# Which of the crystals that contain nickel has the wanted density

Using PBEsol in Quantum ESPRESSO, candidates among 16 crystals that contain nickel are calculated one by one until one has a density within 0.30 g/cm³ of 13.07 g/cm³.

Already available for every candidate is its mean atomic mass:

```
candidate	mean atomic mass (u)
La4NiCuO8 (Cmmm)	58
Fe2Ni3PdPt2 (Pmm2)	98
Ni2Si (Pnma)	48
Ni2Pd (CdI2 type)	75
Co2NiS4 (spinel)	44
GaNi3N (Pm-3m)	52
TiNi4GeO8 (F-43m)	35
Ni3Cu (R-3m)	60
Ni3Te4 (C2/m)	98
NiIr2Ru (P3m1)	136
Fe2CoNi (I-4m2)	57
SrCaNi4As4 (C2/m)	66
ScNiBi (half-Heusler)	104
InNi2Sb (Heusler)	88
MnFe2Ni3 (P2/m)	57
InNiAu (P3m1)	123
```

Earlier results for crystals that contain nickel show that those with a higher mean atomic mass mostly have a higher density. This guides the choice of the next candidate.

First comes NiIr2Ru. Its density is 17.23 g/cm³.

Above the target: a lower mean atomic mass is needed, and Fe2Ni3PdPt2, at 98 u, gives 13.00 g/cm³.

This is the crystal that was looked for, so the search ends here.